The minimum direct gap of crystals that contain phosphorus: a targeted search

This page records a search among 12 crystals that contain phosphorus for a minimum direct gap of 1.213 eV (tolerance 0.080 eV). Each candidate was calculated individually with LAK as implemented in VASP.

The following table gives the previously known mean atomic mass for every candidate.

| candidate | structure | mean atomic mass (u) |
|---|---|---|
| AlBPN | P3m1 | 20.7 |
| Al3BAs2P2 | Pm | 37.9 |
| K5PS4Cl2 | Amm2 | 35.5 |
| Al2AsP | R3m | 40.0 |
| BaPbPBr | Pmm2 | 113.9 |
| Ga4InP5 | I-4m2 | 54.9 |
| MgGeP2 | I-42d | 39.7 |
| Ga4Sb3P | P-43m | 84.4 |
| In5AsP4 | I-4m2 | 77.3 |
| Al5As2P3 | I-4m2 | 37.8 |
| CsZnP | P-6m2 | 76.4 |
| Al4SbP3 | Cm | 40.3 |

Within crystals that contain phosphorus, the mean atomic mass and the minimum direct gap have mostly moved in opposite directions in earlier results, those with a higher mean atomic mass having a smaller minimum direct gap. The next candidate is chosen accordingly.

The search begins with Ga4Sb3P, which gives 0.438 eV.

The value lies below the target. CsZnP, whose mean atomic mass is lower at 76.4 u, is therefore calculated next and gives 1.169 eV.

This is the crystal that was looked for, and the search concludes after two runs.